Which of these 9 crystals of four elements has a longitudinal speed of sound of 9.27 km/s, within 0.10 km/s? We calculate the longitudinal speed of sound for one candidate at a time, using PET-MAD-S 1.6 in UPET.

Before we start, it helps to look at the volume per atom of each candidate. These values come from earlier calculations:

```
candidate           volume per atom (Å³)
LaYMgOs (F-43m)                     23.5
HfW2MoN4 (P-3m1)                    10.4
Zr2Ge2PCl (P4mm)                    18.4
Al3In3Sb4N2 (P3m1)                  25.0
NaAsTeSe (R3m)                      26.0
Sc2AlGaN4 (I4/mmm)                  10.2
HfTi2TaSi8 (Pm)                     14.7
BeHgSn2As4 (I-4)                    25.2
GaIn2BiSb2 (Cm)                     33.9
```

Earlier results for crystals of four elements show that those with a larger volume per atom mostly have a lower longitudinal speed of sound. We use this to guide our choice. The first candidate is HfW2MoN4, which gives 6.37 km/s. To bring the value up, we go to a crystal with a smaller volume per atom: Sc2AlGaN4, at 10.2 Å³. This gives 9.28 km/s. This is the one we were after, with the target of 9.27 km/s met, and the search ends after two runs.